This entry records a search for the biaxial strain in the (001) plane that brings the minimum direct gap of K4Ag2BiAs (Amm2) to 1.047 eV, with a tolerance of 0.009 eV. Each run uses LDA in GPAW. These calculations start from structures that had already been relaxed with PBEsol. Runs can be carried out at -1.5, 0, +1.5 and +3 %, and nowhere in between.

At -1.5 %, the first calculation gives 1.149 eV. A value above the target from the first run, taken at an end of the range, leaves only one direction open. Next in that direction is 0 %, with a result of 1.102 eV. A straight line through the last two runs reaches the target at about +1.8 %. The nearest available setting is +1.5 %, which gives 1.044 eV. This lies within the tolerance, so the search ends here.